Using GPAW with PBE, I searched for the pressure at which the minimum direct gap of WSeS (P-6m2) comes to 1.52 eV, within 0.01 eV. Structures: relaxed earlier with PBE+D3(BJ), then used as they were. The settings we could run are 0, 1.5, 3 and 4.5 GPa. Nothing in between was computed.

Run 1 at 3 GPa comes out at 1.59 eV. Above target. To see which way to go, the next run is at 0 GPa, with 1.52 eV. Good enough. The search ends here, after two runs in total.